The task is to find the pressure at which Si3GeC6 (R3m) has a lattice parameter a of 2.802 Å, within 0.001 Å, using GFN1-xTB in tblite. Calculations are available only at the following settings: 0, 0.5, 1 and 1.5 GPa.

The search begins at 0 GPa, with a result of 2.805 Å.

Because pressure usually shortens the lattice parameters and the value so far is too high, 0.5 GPa is the setting to try next. It gives 2.802 Å. This is within the tolerance, which ends the search after two runs.